Finding a crystal with a set maximum zone-centre phonon frequency without LO shift among crystals that contain gold

Among 13 crystals that contain gold, we look for one with a maximum zone-centre phonon frequency without LO shift of 95 cm⁻¹, to within 20 cm⁻¹. Calculations use MACE-MPA-0 in MACE 0.3.16, one candidate per run.

The mean atomic masses of all candidates are available beforehand and listed here:

| candidate | structure | mean atomic mass (u) |
|---|---|---|
| ScAuS2 | R-3m | 77 |
| Zr2AuBiO6 | P4/mmm | 68 |
| Ag4Au | Ccce | 126 |
| BeAu4S6 | R-3m | 90 |
| Li4In2CoAu | R3m | 64 |
| AuSn3 | I4/mmm | 138 |
| InAu2Sn | F-43m | 157 |
| Au4SO | P-43m | 139 |
| AlAuO2 | P3m1 | 64 |
| Mn4Zn3Au | P4/mmm | 77 |
| GaAuS2 | R-3m | 83 |
| InAuPd2Sn | P3m1 | 129 |
| Ca2ScAuO4 | P4/mmm | 48 |

Earlier results for crystals that contain gold show that those with a higher mean atomic mass mostly have a lower maximum zone-centre phonon frequency without LO shift. We use this to guide the choice. First up is Ag4Au, which gives 153 cm⁻¹. The last value is too high. A higher mean atomic mass points to AuSn3, at 138 u, which gives 107 cm⁻¹. This crystal meets the target, and the search ends after two runs.